Searching crystals of space group I4/mmm for a target effective hole mass

Among 12 crystals of space group I4/mmm, we want one whose effective hole mass is 0.757 mₑ, within 0.040 mₑ. The effective hole mass is calculated for each candidate in turn, with r2SCAN in VASP.

For each candidate, the minimum direct gap from earlier calculations is listed below.

```
candidate      minimum direct gap (eV)
GaIn2N3                           1.37
Cs2Sn2BrCl5                       0.83
Ca2HfO4                           4.44
Li6SeS2                           3.91
Sr3Ti2O7                          2.65
Zr2Pb3O7                          2.47
NaAgSe                            2.40
Cs2BaSnBr2Cl4                     3.61
MgPb2SeS2                         1.58
YAl4N5                            1.17
NaAgO                             1.75
NaAgS                             2.87
```

Earlier results for crystals of space group I4/mmm show that a larger minimum direct gap mostly goes with a larger effective hole mass. We use that to guide the choice.

Our first run is on Cs2BaSnBr2Cl4, which gives 0.614 mₑ.

Too low. Next is Li6SeS2, whose minimum direct gap is larger at 3.91 eV, and it gives 0.749 mₑ.

So this is the one, and the search ends here.